Which of the crystals that contain calcium reaches the wanted elastic constant C44

Among 9 crystals that contain calcium, one with an elastic constant C44 of 49 GPa (tolerance 2 GPa) is wanted. Candidates are calculated singly with MACE-MPA-0 in MACE. Known values of volume per atom from earlier calculations are collected here for all candidates.

\begin{tabular}{lrr}
\hline
candidate & structure & volume per atom (Å³) \\
\hline
SrCaNb2O6 & P4/mmm & 13.4 \\
Ca4BiAsO & I4mm & 25.5 \\
Ca2TiRuO6 & P4/mmm & 12.0 \\
CaLiPb2 & F-43m & 29.0 \\
Ca3SbN & Pm-3m & 23.1 \\
CaLa2SiO6 & R-3 & 12.6 \\
CaMg4Ta & P-6m2 & 24.0 \\
CaNbNO2 & P4mm & 13.9 \\
SrCaTi2O6 & Fm-3m & 12.0 \\
\hline
\end{tabular}

Earlier results for crystals that contain calcium show that those with a larger volume per atom mostly have a lower elastic constant C44. This guides the choice of the next candidate.

1. Starting with CaMg4Ta, we obtain an elastic constant C44 of 4 GPa.
2. Since the value is too low, we choose CaNbNO2, whose volume per atom is smaller at 13.9 Å³. The result is 49 GPa.

The search therefore ends here, with this crystal as the one sought.